Here I try to find, out of 13 films that contain zinc, one whose electron affinity is 4.352 eV within 0.060 eV. Each candidate is calculated separately with LDA in Quantum ESPRESSO 7.5.

For each candidate, the mean nearest-neighbour distance is available from earlier calculations:

| candidate | crystal structure | film | mean nearest-neighbour distance (Å) |
|---|---|---|---|
| Zn3Hg2Te4Se(010) | Imm2 | 4.3 Å | 2.5511 |
| ZnCdO2(11-20) | R3m | 6.6 Å | 1.9325 |
| MgZn2O3(100) | C2/m | 13.4 Å | 2.0429 |
| ZnO(100) | P4_2/mnm | 11.1 Å | 1.8800 |
| InGaZnO4(11-20) | R3m | 6.6 Å | 1.9153 |
| Zn3Hg3Cl2F10(100) | – | 10 Å, Cl at the surface | 2.0961 |
| Zn5Se2S3(11-20) | R3m | 3.8 Å | 2.2515 |
| MgZn3CdS5(11-20) | R3m | 5.8 Å | 2.2792 |
| ZnSiAsP(11-20) | R3m | 3.8 Å | 2.2103 |
| ZnCd2Te2S(010) | Imm2 | 8.6 Å | 2.5388 |
| ZnHgTeSe(11-20) | R3m | 4.2 Å | 2.4655 |
| Zn2GeS4(101) | I-42m | 4.7 Å | 2.1928 |
| Zn3Cd2Se2S3(11-20) | R3m | 5.9 Å | 2.3187 |

Earlier results for films that contain zinc show that those with a larger mean nearest-neighbour distance mostly have a smaller electron affinity. I used this to choose among the candidates. ZnHgTeSe(11-20) comes first, and its electron affinity is 3.848 eV. The last result falls short, so I turn to Zn3Cd2Se2S3(11-20), whose mean nearest-neighbour distance of 2.3187 Å is smaller. This gives 4.100 eV. From a straight line through the last two points, the target should lie at a mean nearest-neighbour distance of about 2.1719 Å. Among the remaining crystals, Zn2GeS4(101) at 2.1928 Å is closest. It gives 3.777 eV. The result for Zn2GeS4(101) moved away from the target, against the rule of thumb, so the mean nearest-neighbour distance is not all that counts. I continue the search. To bring the value up, I pick MgZn2O3(100), with a smaller mean nearest-neighbour distance (2.0429 Å), and get 4.363 eV. It matches the target of 4.352 eV, so the search ends with this crystal.